Here, revPBE calculations in SIESTA locate the biaxial strain in the (001) plane that gives WMoO6 (Amm2) a density of 5.210 g/cm³ to within 0.010 g/cm³. Only the settings -2, -1, 0, +1 and +2 % are available for this search.

At +2 %, the first calculation gives 5.158 g/cm³. So far the result is too low, and stretching a crystal usually lowers its density. The next run therefore uses 0 % and yields 5.268 g/cm³. A straight line through the two latest results meets the target near +1.1 %. The closest available setting is +1 %, which gives 5.216 g/cm³. The value falls within the tolerance of the target, which ends the search.

The table below lists every run described above, in the order of execution.

| strain (%) | density (g/cm³) |
|---|---|
| 2 | 5.158 |
| 0 | 5.268 |
| 1 | 5.216 |